Here the search runs over 11 crystals that contain palladium, seeking a transverse speed of sound of 2.288 km/s within 0.050 km/s. We compute one candidate at a time, with SevenNet-0 in SevenNet 0.13.0.

For reference, the table below lists the volume per atom of every candidate, taken from earlier calculations.

```
candidate,volume per atom (Å³)
Sr3CaIn2Pd4 (P1),25.70
Co2Cu4PdPt (P4mm),12.58
Co2CuPd (P4mm),12.30
Pd3GePb2 (R-3m),19.69
PdSe2 (Pa-3),20.27
TaPd (R-3m),16.71
ThPd2Ge2 (I4/mmm),19.31
SrCa3In2Pd4 (P1),24.30
Cu5PdSn2 (Pm),14.81
CoNi3Pd4 (R-3m),13.43
FeCoPd4 (Cm),14.16
```

Among crystals that contain palladium, a larger volume per atom has mostly gone together with a lower transverse speed of sound in earlier results, and we use this to choose.

The search begins with PdSe2, which gives 0.866 km/s. The value is below the target, so we turn to a crystal with a smaller volume per atom. For Co2Cu4PdPt, at 12.58 Å³, the result is 2.019 km/s. To bring the value up, we pick Co2CuPd, whose volume per atom of 12.30 Å³ is smaller. This yields 2.316 km/s. This is the crystal we were looking for, and the search ends here.